The question was which of 10 crystals of space group Pm-3m had a Debye temperature of 796 K, within 20 K. We calculated the Debye temperature one candidate at a time, with r2SCAN in VASP 6.6.1. The mean nearest-neighbour distance of every candidate was already known from earlier calculations. Here they are.

| candidate | mean nearest-neighbour distance (Å) |
|---|---|
| EuB6 | 1.869 |
| Hf4C3N | 2.301 |
| Ba3SnO | 2.959 |
| Ca3PbO | 2.628 |
| YIn3N4 | 2.366 |
| Ti3AlN4 | 2.103 |
| WO | 2.064 |
| ScMn3S4 | 2.601 |
| Ti3TaC4 | 2.185 |
| Pt4SeS3 | 2.541 |

The choice followed earlier results for crystals of space group Pm-3m. In these, the Debye temperature was mostly lower where the mean nearest-neighbour distance was larger.

YIn3N4 was calculated first. The Debye temperature was 525 K. The value fell short, so we moved to a smaller mean nearest-neighbour distance. Ti3AlN4, at 2.103 Å, gave 987 K. We drew a straight line through the last two results. It reached the target at a mean nearest-neighbour distance of about 2.212 Å. The closest remaining candidate was Ti3TaC4 (2.185 Å). It gave 793 K. Ti3TaC4 met the target with 793 K. We stopped after three runs.